Which strain along [100] under uniaxial stress gives SiSnC2 (P-4m2) the right transverse strain

The question here is at which strain along [100] under uniaxial stress the transverse strain of SiSnC2 (P-4m2) reaches 0.27 %, within 0.03 %. We'll answer it with PET-MAD-S 1.6 calculations in UPET 0.3.1. The runs are limited to -1.6, -0.8, +0.8 and +1.6 %, with nothing in between.

First try: -0.8 %, which gives 0.14 %.

So far the result is too low. The physics helps here: a crystal that is stretched in one direction usually shrinks across it. Following that, we pick -1.6 %, which comes out at 0.28 %. So we're within the tolerance, and that ends the search.